# Setting the band gap of Ga2TeSe (P3m1) by adjusting the pressure

Using r2SCAN+D3(BJ) in VASP, I searched for the pressure at which Ga2TeSe (P3m1) has a band gap of 0.742 eV, within 0.010 eV. Keep in mind that calculations could only be done for 0, 2, 4 and 6 GPa.

At 0 GPa, the first calculation comes out at 0.776 eV. With the first run at the end of the range already too high, the search could only move one way. Running 4 GPa gave 0.604 eV. At 2 GPa, between 0 GPa and 4 GPa, where the target must lie, the result is 0.742 eV. That is within tolerance of the target, so the search stops here.